The question now is at which biaxial strain in the (0001) plane the minimum direct gap of CaH2O2 (P-3m1) reaches 4.12 eV, to within 0.02 eV. I answer it with PBE+D3(BJ) calculations in VASP. My calculations are limited to the following settings: 0, +1.5, +3 and +4.5 %.

At 0 % I obtain 4.31 eV. My first run used a setting at one end of the range, and the value came out too high. That leaves settings on one side only, so I try +1.5 % next, which gives 4.19 eV. If the value changed linearly, the target would be reached at about +2.4 %. The closest available setting is +3 %. It gives 4.07 eV. The target 4.12 eV lies between the results for +1.5 % and +3 %, which are neighbouring settings, but neither is close enough. The nearer of the two is +3 %, with 4.07 eV. A straight line between them would reach the target at about +2.4 %.